# Finding the strain along [001] under uniaxial stress that gives Co2PdPt (Cmmm) a chosen density

The task is to find the strain along [001] under uniaxial stress at which the density of Co2PdPt (Cmmm) reaches 13.07 g/cm³, within 0.01 g/cm³. We answer this with PBE calculations in VASP. Only the settings -2, -1, 0, +1 and +2 % can be used for runs.

We start at 0 % and obtain 13.01 g/cm³. The next run uses -2 %. It was chosen because the value so far is too low and because stretching a crystal usually lowers its density. The result is 13.13 g/cm³. Drawing a straight line through the last two results, we expect the target near -1.0 %. We run the closest available setting, -1 %, and get 13.07 g/cm³. Since this is close enough to 13.07 g/cm³, within the tolerance, no further runs are needed. The search took three runs in total.